**Finding the strain along [010] under uniaxial stress at which LiCoF4 (P2_1/c) reaches a target transverse strain**

At which strain along [010] under uniaxial stress does the transverse strain of LiCoF4 (P2_1/c) reach 0.6 %, within 0.1 %? We answer this with SevenNet-l3i5 calculations in SevenNet 0.13.0. Only a fixed set of settings can be used. These are -2, -1, +1 and +2 %.

The first run, at +1 %, gives −0.3 %. So far the result is too low. Because a crystal that is stretched in one direction usually shrinks across it, the next setting is −1 %. It gives 0.3 %.

Fit a straight line to the last two points. It predicts the target at about −2.0 %. So we try −2 %, which gives 0.6 %. This is close enough to 0.6 %. The search ends after three runs.